Among 14 crystals of space group P3m1, we seek one whose band gap is 2.5 eV within 0.1 eV, calculating candidates one by one with HSEsol in VASP. The calculations rest on structures relaxed earlier with PBEsol.

The search can draw on the mean atomic mass, which is known for every candidate:

```
candidate   mean atomic mass (u)
Ga2AsN                      57.1
AlIn3P4                     61.9
Si7Ge                       33.7
In3SbAsP                    95.4
AlIn3As4                    83.9
ScInN2                      46.9
CaZn3SeS3                   51.4
Sc5BN6                      26.6
Al2GaSbAs2                  65.9
Al3AsP2                     36.3
AlIn3Sb4                   107.3
GaAlSb2                     85.1
AlIn3N4                     53.4
Cd6TeSeS4                   84.1
```

For crystals of space group P3m1, earlier results link a higher mean atomic mass with a smaller band gap in most cases, which indicates where to look next.

1. First, Al2GaSbAs2 is calculated, giving a band gap of 0.6 eV.
2. The next candidate, Sc5BN6, has a lower mean atomic mass of 26.6 u, chosen because the last result was too low. Its result is 2.6 eV.

This crystal is the one sought, which ends the search after two runs.